Here is our question. At which biaxial strain in the (0001) plane does the volume per atom of BaAl2B2O7 (R32) reach 15.526 Å³, within 0.030 Å³? We answer it with CHGNet 0.3.0 calculations in the chgnet package. Keep in mind that only a few settings are available. They are -3, -1.5, 0, +1.5 and +3 %.

At 0 %, the first calculation yields 15.404 Å³. The current value is too low. Here the physics helps, since stretching a crystal usually gives it more volume. The next setting is therefore +1.5 %. It gives 15.533 Å³. This is within the tolerance. So the search stops here.